### Which of the crystals that contain aluminium has the wanted shear modulus

Target: shear modulus equal to 25.4 GPa within 3.0 GPa, among 10 crystals that contain aluminium. Method MACE-MPA-0, code MACE, one candidate per run. Known volumes per atom from earlier calculations, per candidate:

```
candidate	structure	volume per atom (Å³)
Al2Ga2In2SbAs5	C2	26.502
Al8Sb4As3P	R3m	25.928
Al4CoCu	C2/m	13.513
AlB5O	C2/m	8.579
AlNiCu2	R3m	12.324
Al2GaAs3	Cm	23.474
Th2AlH4	I4/mcm	13.523
ScAl2InO6	P-3m1	10.938
Al3Ga2InN6	P31m	11.816
Al5PtW2	P4/mmm	15.104
```

For crystals that contain aluminium, previous results show a trend: larger volume per atom, mostly lower shear modulus. The choice of candidates follows it.

Starting with Al5PtW2, the shear modulus comes out as 37.0 GPa.

That is above target. Next is Al2GaAs3, with a larger volume per atom of 23.474 Å³. Result: 34.6 GPa.

Too high, so next a crystal with a larger volume per atom: Al8Sb4As3P (25.928 Å³), which gives 28.2 GPa.

Within tolerance: Al8Sb4As3P gives 28.2 GPa. Total: three runs.